## Biaxial strain in the (001) plane that gives CaSiO3 (cubic perovskite) the wanted minimum direct gap

This run series determines the biaxial strain in the (001) plane at which the minimum direct gap of CaSiO3 (cubic perovskite) reaches 5.122 eV, within 0.020 eV. Each run is an AM05 calculation in Quantum ESPRESSO. Runs are possible only at the following settings: -2.25, -1.5, -0.75 and 0 %.

A first calculation is made at -2.25 %. It returns 5.244 eV. An extreme setting was used first. Its result is too high. This leaves the settings on one side only. The workflow selects -0.75 % from them and obtains 4.993 eV. The last two results define a straight line. This line meets the target at about -1.52 %. The next run uses the nearest setting, -1.5 %, and gives 5.118 eV. This value lies within the tolerance. The search is complete after three runs.